The aim is to find the biaxial strain in the (0001) plane that brings the mean nearest-neighbour distance of Mg2Cd3Te5 (R3m) to 2.7994 Å, with a tolerance of 0.0005 Å. Runs were done with PBEsol in VASP. Calculations can be carried out at 0, +0.8, +1.6 and +2.4 % only.

The first run, at +0.8 %, gives 2.8041 Å.

The value so far is too high. Since stretching a crystal usually moves its atoms apart, the next run uses 0 %, which gives 2.7993 Å.

The result is close enough to the target of 2.7994 Å, and two runs were needed in total.

Interpolating between the runs, a value of exactly 2.7994 Å is estimated at about +0.017 %.